### Tuning the mean nearest-neighbour distance of Pt2TeSe2S (Pm) by biaxial strain in the (100) plane

To pin down the biaxial strain in the (100) plane at which Pt2TeSe2S (Pm) had a mean nearest-neighbour distance of 2.4825 Å, within 0.0010 Å, a series of PBE+D3(BJ) runs was made in VASP 6.6.1. Only a fixed set of settings was available for the simulations: -3.6, -2.4, -1.2 and 0 %.

The initial run was made at 0 % and gave 2.4914 Å.
With the current value too high, the search drew on a basic fact: stretching a crystal usually moves its atoms apart. Following it, the next run was made at −1.2 % and gave 2.4822 Å.
This matched 2.4825 Å closely enough, and the search was complete.
Interpolating between the runs, exactly 2.4825 Å would have been reached at about −1.16 %.